At which pressure does the lattice parameter b of Si6Sn5 (C2/c) come to 8.552 Å, within 0.010 Å? The search answers this with PBEsol calculations in VASP 6.6.1. Calculations are available only at 0, 2, 4, 6 and 8 GPa.

At 8 GPa, the first run gives 8.441 Å. A result that is too low calls for a change of setting. The change is chosen because pressure usually shortens the lattice parameters. 4 GPa is taken next. It yields 8.557 Å. This is within the tolerance. The search ends here.